The aim is to identify which of 11 crystals that contain tungsten has a density of 6.7 g/cm³ within 0.4 g/cm³. Candidates are calculated one after another with revTPSS in VASP 6.6.1. The mean atomic mass of each candidate is already known and is listed in the following table.

| candidate | structure | mean atomic mass (u) |
|---|---|---|
| AgIrW2 | Pmm2 | 167 |
| HfW2CN2 | P3m1 | 98 |
| WB | I4_1/amd | 97 |
| AlW | Cmmm | 105 |
| TaWN2 | P-6m2 | 98 |
| NbW3 | P2/m | 161 |
| Ga3In3WO12 | R3 | 49 |
| WO3 | P2_1/c | 58 |
| W3Mo | P2/m | 162 |
| Al2W | P6_222 | 79 |
| W2C | Pnnm | 127 |

Earlier results for crystals that contain tungsten show that those with a higher mean atomic mass mostly have a higher density. This is used to guide the choice of candidates. For TaWN2, the first candidate, the calculated density is 15.5 g/cm³. The last result exceeds the target. A candidate with a lower mean atomic mass is therefore calculated: Ga3In3WO12 (49 u), which yields 7.1 g/cm³. The target is thereby met within the tolerance, and this crystal is taken as the one looked for.